The goal is a crystal with a formation energy of −1.7998 eV/atom. A deviation of up to 0.0700 eV/atom is accepted. There are 12 crystals of space group I4_1md to choose from. We calculate them one by one with PBEsol in the unnamed code. The table below gives the mean nearest-neighbour distance of every candidate. These values come from earlier calculations.

| candidate | mean nearest-neighbour distance (Å) |
|---|---|
| VGeS4 | 2.27 |
| ZrNbCN | 2.22 |
| IrWO4 | 1.96 |
| TiNbCN | 2.13 |
| SnSiO4 | 1.81 |
| HfNbCN | 2.21 |
| AlIrO4 | 1.89 |
| InIrO4 | 1.95 |
| Ti4CO | 2.06 |
| TiSiN | 1.95 |
| LiAlGe | 2.62 |
| VSiO4 | 1.78 |

In earlier results for crystals of space group I4_1md, the mean nearest-neighbour distance and the formation energy mostly rise together. A larger mean nearest-neighbour distance thus points to a higher formation energy. This guides the choice. For Ti4CO, the first candidate, the formation energy is −1.3625 eV/atom. This lies above the target. We therefore try AlIrO4, whose mean nearest-neighbour distance is smaller, at 1.89 Å. Its result is −1.7782 eV/atom. The crystal matches the target within the tolerance. The search ends.